Required biaxial strain in the (001) plane for a given volume per atom of ZrTiNbN3 (Imm2)

The question is at which biaxial strain in the (001) plane the volume per atom of ZrTiNbN3 (Imm2) reaches 10.84 Å³, within 0.01 Å³. I answer it with CHGNet 0.3.0 calculations in the chgnet package. I can run the calculation at -2.4, -1.6, -0.8 and 0 % and at no other setting.

My first setting was 0 %, which gives 10.94 Å³.

Status: the value is too high. From physics, stretching a crystal usually gives it more volume. I therefore ran −1.6 % next, which returned 10.84 Å³.

This value is acceptable, and I stopped the search.